## A search over biaxial strain in its plane for a chosen band gap of In2SeS (single layer)

Calculations with GLLB-SC in GPAW 26.7.0 were used to determine at which biaxial strain in its plane the band gap of In2SeS (single layer) came to 2.577 eV, within 0.040 eV. Before these calculations, the structures had been relaxed using PBEsol. Only the settings -1.2, 0, +1.2 and +2.4 % were available for the runs.

A first run was made at 0 % and gave 3.119 eV. The value lay above the target, but one run did not indicate the direction of change. A second run at +2.4 % gave 2.552 eV. That value was close enough to 2.577 eV, and no further runs were made. In total the search took two runs. An interpolation between the runs placed exactly 2.577 eV at about +2.29 %.